This section describes a search for the pressure at which the calculated mean nearest-neighbour distance of CoNi3SiGe (P3m1) equals 2.2790 Å within 0.0010 Å. All runs used LDA as implemented in CP2K. Runs are available at 0, 3, 6 and 9 GPa and at no other settings.

At 0 GPa, the calculated value is 2.2969 Å.

The value obtained so far is too high. Since pressure usually brings the atoms closer together, the next run was made at 6 GPa, which gives 2.2797 Å. This meets the target within the tolerance, and the search is therefore complete.